**Which of the crystals that contain tantalum has the elastic constant C11 we need**

To find which of 10 crystals that contain tantalum has an elastic constant C11 within 20 GPa of 580 GPa, I calculated the candidates in turn with LDA, using GPAW 26.7.0. Here is the formation energy for each candidate, taken from earlier calculations:

| candidate | formation energy (eV/atom) |
|---|---|
| TaNbRuW (F-43m) | -0.108 |
| TaNbC2 (P-3m1) | -0.279 |
| TaC (rock salt) | -0.692 |
| TaGaCu2 (Heusler) | 0.073 |
| TaClF3 (cubic perovskite) | -2.416 |
| TaW2 (I4/mmm) | -0.121 |
| TaN (rock salt) | -1.295 |
| TaMoC2 (P-6m2) | -0.259 |
| TaSi3Ge4 (P-43m) | 0.429 |
| TaNbC2 (P4/mmm) | -0.682 |

I chose with one rule in mind: for crystals that contain tantalum, earlier results show the formation energy and the elastic constant C11 mostly move in opposite directions, so a higher formation energy points to a lower elastic constant C11. I started with TaW2, whose elastic constant C11 came out at 504 GPa. Too low. Next I took TaMoC2, whose formation energy is lower (-0.259 eV/atom), and got 567 GPa. That makes this the crystal I was after, matching 580 GPa closely enough.